A crystal with a chosen band gap among crystals that contain barium

The question is which of 11 crystals that contain barium has a band gap of 3.0 eV, to within 0.2 eV. We answer it with PBEsol0 calculations in the unnamed plane-wave code, one candidate at a time. We use crystal structures that were previously relaxed with PBEsol.

The table collects the mean atomic mass of the candidates, which we know before starting.

```
candidate   structure  mean atomic mass (u)
Ba2HfTiO6       Fm-3m                 59.70
BaSrTiSnO6        I-4                 48.75
BaScBO3F2       P-62c                 34.89
BaInBO3F2       P-62c                 43.62
Ba2TiSnO6       Fm-3m                 53.72
BaGaBO3F2       P-62c                 37.98
BaSrTi2O6        I4mm                 41.67
BaAlBO3F2       P-62c                 32.64
Ba2ZrTiO6      P4/mmm                 50.97
BaTiO3           P4mm                 46.64
Ba3In2O6       I4/mmm                 67.06
```

In earlier results for crystals that contain barium, the band gap is mostly smaller where the mean atomic mass is higher. This guides which candidate we examine next.

1. The first candidate, Ba2HfTiO6, gives 4.7 eV.
2. The value exceeds the target, and we choose Ba3In2O6, whose mean atomic mass is higher at 67.06 u. It gives 3.0 eV.

This crystal is the one sought, and the search ends.